Using vdW-DF-cx in SIESTA 5.4.2, we search for the biaxial strain in the (001) plane at which the mean nearest-neighbour distance of ZrVSiGe (Pmm2) comes to 2.6936 Å, allowing a deviation of 0.0050 Å. The calculations cover only the settings -2.4, -1.2, 0, +1.2 and +2.4 %.

At +2.4 %, the starting point, the calculation yields 2.7114 Å. So far the value is too high. Given that stretching a crystal usually moves its atoms apart, the search turns to +1.2 %, where the calculation yields 2.6912 Å. This lies within the tolerance, and the search ends after two runs. To reach exactly 2.6936 Å, interpolation between the runs suggests about +1.34 %.